We search 13 crystals of space group I-4m2 for a minimum optical phonon frequency of 78 cm⁻¹, within 4 cm⁻¹, calculating one candidate after another with PET-OMAD-S in UPET. The table shows the bulk modulus of every candidate, taken from earlier calculations.

| candidate | bulk modulus (GPa) |
|---|---|
| GeSn3C2 | 92.5 |
| BaGaCuP2 | 61.3 |
| Ge3Sn5C2 | 71.3 |
| Y2AlGa2N5 | 147.6 |
| GaIn4As5 | 53.6 |
| HfMoN | 216.6 |
| Mg2ZnTe3 | 38.6 |
| Hg5Se2S3 | 53.9 |
| TaNb2VC4 | 288.2 |
| Mg2HgTe2Se | 39.2 |
| HfTaNb2C4 | 272.6 |
| Si4Ge5Sn | 69.1 |
| Al2In3P5 | 72.1 |

The choice follows a trend seen for crystals of space group I-4m2. Earlier results show that a higher bulk modulus mostly comes with a higher minimum optical phonon frequency.

We start with Mg2ZnTe3: 43 cm⁻¹. Too low. We move to a higher bulk modulus and take GeSn3C2, with 92.5 GPa, which gives 78 cm⁻¹. This is the crystal we were after, found after two runs.